**Finding the biaxial strain in the (001) plane at which Pb3Te2S (I4/mmm) reaches a set volume per atom**

I want the biaxial strain in the (001) plane that brings the volume per atom of Pb3Te2S (I4/mmm) to 33.7 Å³, within 0.1 Å³, and I find it through PET-OMat-S calculations in UPET. In this workflow I am limited to the settings -1.6, -0.8, 0, +0.8 and +1.6 %.

I start at 0 %, which gives 32.8 Å³.

At this point the result was too low. It is known that stretching a crystal usually gives it more volume, so the next run used +0.8 % and gave 33.2 Å³.

The straight line through the last two results crosses the target at about +1.80 %. At the nearest setting, +1.6 %, I get 33.7 Å³.

The value is within the tolerance, which completes the search in three runs.